For Zn2HgO3 (R3), the biaxial strain in the (0001) plane is varied until the volume per atom comes to 13.63 Å³ within 0.02 Å³. Runs use SIESTA with vdW-DF-C09. Runs are possible only at 0, +1.2, +2.4 and +3.6 %.

The first run, at 0 %, gives 13.47 Å³.

With the value too low, the search moves toward +2.4 % because stretching a crystal usually gives it more volume. That run gives 13.79 Å³.

A straight line through the last two runs reaches the target at about +1.2 %. The nearest available setting, +1.2 %, gives 13.63 Å³.

The result lies within the tolerance of the target, and the search stops after three runs.